Problem: for Ga5As3P2 (Cm), which strain along [100] under uniaxial stress brings the minimum direct gap to 0.923 eV within 0.020 eV? Each trial is a PBE calculation in GPAW. All crystal structures had first been relaxed with PBEsol. We may compute the crystal at 0, +1.5, +3 and +4.5 % and at no other setting.

The first run, at 0 %, gives 1.048 eV.

Result of the first run: too high, at the end of the range. Hence the search continues on the one remaining side, with +1.5 %, which gives 0.925 eV. This lies within the tolerance, so the search ends after two runs.